The task is to find the pressure at which the change in volume per atom of NaAu2 (cubic Laves) reaches −8.54 %, within 0.30 %. Calculations with PBEsol in GPAW 26.7.0 answer it. Settings are fixed in advance. They are 2.5, 5, 7.5 and 10 GPa, and runs are possible at these only.

At 5 GPa, the first calculation gives −4.88 %. Too high so far. To find the direction, the next run is at 2.5 GPa. The result is −2.63 %.

The last two runs suggest, on a straight line, a setting of about 9.1 GPa. The nearest available one is 10 GPa. At 10 GPa, the value is −8.58 %. The run at 10 GPa gives −8.58 %. That meets the target of −8.54 %. The search took three runs.